Among 13 films with (10-10) faces, we want one with a maximum atomic spin moment of 2.691 μB, accepting a deviation of up to 0.090 μB. The candidates are run one by one with PBEsol in the unnamed code.

For each candidate, the mean nearest-neighbour distance is known from previous calculations, as listed below.

| candidate | crystal structure | film | mean nearest-neighbour distance (Å) |
|---|---|---|---|
| MgCo2(10-10) | P6_3/mmc | 4.1 Å | 2.411 |
| FeNi(10-10) | R-3m | 5.0 Å | 2.414 |
| Hf2Mn5Pd3Ge5(10-10) | – | 10 Å, Hf at the surface | 2.576 |
| FeCo8Ni3(10-10) | P-31m | 7.4 Å | 2.364 |
| Cr2Ag3AuO4(10-10) | – | 10 Å, Au at the surface | 2.038 |
| Zr2MoN3(10-10) | – | 8 Å, Mo at the surface | 2.176 |
| Co3Ni2Ir(10-10) | P-3m1 | 6.6 Å | 2.401 |
| Co(10-10) | hcp | 6.4 Å | 2.400 |
| Ni2Cu7(10-10) | P-31m | 3.7 Å | 2.384 |
| NiCu(10-10) | R-3m | 5.7 Å | 2.409 |
| Ba2TiMnSe5S(10-10) | – | 12 Å, S at the surface | 2.568 |
| Ba2TiMnTeSe5(10-10) | – | 12 Å, Te at the surface | 2.638 |
| K2RhF6(10-10) | P-3m1 | 9.9 Å | 2.100 |

For films with (10-10) faces, previous results suggest that the mean nearest-neighbour distance and the maximum atomic spin moment tend to rise together: a larger mean nearest-neighbour distance mostly means a larger maximum atomic spin moment. The search makes use of this. A first run for MgCo2(10-10) yields 1.645 μB. The result is below the target, which points to a crystal with a larger mean nearest-neighbour distance. Next is Hf2Mn5Pd3Ge5(10-10) (2.576 Å), giving 3.247 μB. From a linear estimate through the last two points, the target corresponds to a mean nearest-neighbour distance near 2.519 Å. The closest candidate left is Ba2TiMnSe5S(10-10), at 2.568 Å, which yields 2.646 μB. This crystal meets the target within the tolerance, so no further candidates were needed after three runs.